## Which of the crystals that contain tellurium meets a target band gap

We look for the crystal among 11 crystals that contain tellurium whose band gap is 1.744 eV, within 0.080 eV, and calculate the band gap of one candidate at a time with vdW-DF-cx in SIESTA 5.4.2. A prior relaxation with PBE supplies the crystal structures for these calculations.

We already know the mean atomic mass of every candidate and list it below.

```
candidate	structure	mean atomic mass (u)
Zn2Hg2TeSeS2	Pm	100
MgTe	P6_3mc	76
ZnBe3Te2S2	R3m	51
Hg5Te3Se2	R3m	154
Na2Te	Pnma	58
RbKLa2Te4	C2/m	114
Mg2Zn2Te3Se	R3m	80
La4Te3N2	Pnnm	107
GeSn2Te3	P-3m1	115
NiPdTe4	C2/m	113
IrTe2	Pa-3	149
```

Earlier results indicate that, within crystals that contain tellurium, the band gap is mostly smaller where the mean atomic mass is higher. This trend guides the selection.

For the first candidate, RbKLa2Te4, the calculation gives 1.644 eV. The value lies below the target, and NiPdTe4, with a lower mean atomic mass of 113 u, comes next. The calculation yields 0.000 eV. The result for NiPdTe4 runs against the rule of thumb and moves away from the target. Since the mean atomic mass is not the whole story, the search carries on. Since the value is too low, the search moves to ZnBe3Te2S2, whose mean atomic mass is lower at 51 u. Its result is 1.931 eV. The linear estimate from the two latest results points to a mean atomic mass near 57 u. The closest remaining candidate is Na2Te, at 58 u, which yields 1.739 eV. This meets the target of 1.744 eV, so this crystal is the one sought.